We want to know at what biaxial strain in the (100) plane the density of PbS2 (I4/mcm) comes to 6.070 g/cm³, give or take 0.005 g/cm³. To find out, we run PBE in CP2K. Runs can only be done at the following settings: -1, -0.5, 0, +0.5 and +1 %.

The first run, at 0 %, gives 6.115 g/cm³. A value that is too high has to be corrected, and because stretching a crystal usually lowers its density, the correction means going to +1 %. That run gives 6.068 g/cm³.

That is close enough to 6.070 g/cm³, and the search ends after two runs. For the record, interpolation between runs gives about +0.957 % for exactly 6.070 g/cm³.